## Share of Al replaced by Ga as a means of setting the mean nearest-neighbour distance of Al4CO4 (Cmc2_1)

The aim here is to find the share of Al replaced by Ga for which Al4CO4 (Cmc2_1) has a mean nearest-neighbour distance of 1.818 Å, within 0.004 Å, using PBEsol calculations in SIESTA. Runs are limited to 0, 37.5, 50, 87.5 and 100 %, and no intermediate settings are available.

A first calculation is made at 37.5 % and gives 1.835 Å. As the result is too high and the direction of change is not yet known, a second calculation follows at 0 %. It yields 1.818 Å. This lies within the tolerance, and the search is complete after two runs in total.